The task is to find the biaxial strain in the (10-10) plane that brings the density of Ba2PCl (R-3m) to 4.03 g/cm³, within 0.01 g/cm³. Each run is a SevenNet-l3i5 calculation in SevenNet. Runs are available only at -1.5, 0, +1.5 and +3 %.

We begin at +3 %. The result is 3.80 g/cm³. At this point the value is too low. A known fact helps here: stretching a crystal usually lowers its density. It points the search toward 0 %. The value for 0 % is 3.96 g/cm³.

The last two runs define a straight line. That line hits the target at roughly -1.3 %. The run at -1.5 %, the nearest setting, gives 4.03 g/cm³. The target was 4.03 g/cm³. This result lies within the tolerance, so we stop after three runs.